Finding the strain along [110] under uniaxial stress that gives Si (diamond) a target transverse strain

The question is at which strain along [110] under uniaxial stress the transverse strain of Si (diamond) reaches -0.29 %, within 0.05 %. I answered it with PBEsol calculations in Quantum ESPRESSO 7.5. The choice is limited to -2.4, -1.2, +1.2 and +2.4 %, so any answer has to be one of those.

The first run, at -1.2 %, gives 0.26 %. At this point the result is too high. The physics helps here: a crystal that is stretched in one direction usually shrinks across it. So +2.4 % is the sensible next step, and it returns -0.53 %.

The linear estimate through the last two runs is about +1.3 %. Running the nearest setting, +1.2 %, gives -0.27 %. The result is within the tolerance around the target, which ends the search after three runs.